**Locating a desired mean nearest-neighbour distance among crystals of three elements**

To find a crystal among 12 crystals of three elements with a mean nearest-neighbour distance of 2.27 Å to within 0.03 Å, sequential SevenNet-0 calculations were carried out in SevenNet. The following table contains the mean atomic mass of all candidates, which was known in advance.

<table>
<tr><th>candidate</th><th>mean atomic mass (u)</th></tr>
<tr><td>Fe2PdPt (C2/m)</td><td>103.30</td></tr>
<tr><td>Sc3InN4 (Cmmm)</td><td>38.21</td></tr>
<tr><td>Zr3Nb3Hg2 (R-3)</td><td>119.20</td></tr>
<tr><td>Ga3AsN2 (Imm2)</td><td>52.02</td></tr>
<tr><td>NaAg4P2 (R-3m)</td><td>73.77</td></tr>
<tr><td>SrRuO3 (cubic perovskite)</td><td>47.34</td></tr>
<tr><td>BiAsSe (Pnma)</td><td>120.96</td></tr>
<tr><td>ZnPb2Te3 (P-3m1)</td><td>143.76</td></tr>
<tr><td>KNa3Se2 (C2/m)</td><td>44.34</td></tr>
<tr><td>RbCdCl3 (cubic perovskite)</td><td>60.85</td></tr>
<tr><td>NbSi6C7 (R3m)</td><td>24.68</td></tr>
<tr><td>Nb6C5S (P-31m)</td><td>54.13</td></tr>
</table>

Candidates were chosen according to earlier findings for crystals of three elements, in which a higher mean atomic mass mostly accompanied a larger mean nearest-neighbour distance. We began with Fe2PdPt, which gave 2.58 Å. The result exceeded the target, so a candidate with a lower mean atomic mass was calculated next. For NaAg4P2, with 73.77 u, the result was 2.67 Å. With NaAg4P2, the result moved in the wrong direction, which indicated that the mean atomic mass was not all that counted. Further candidates were calculated. Since the value exceeded the target, the next candidate was chosen with a lower mean atomic mass. The calculation for Sc3InN4 (38.21 u) yielded 2.26 Å. The search among crystals ended here, as this candidate matched the target within the tolerance.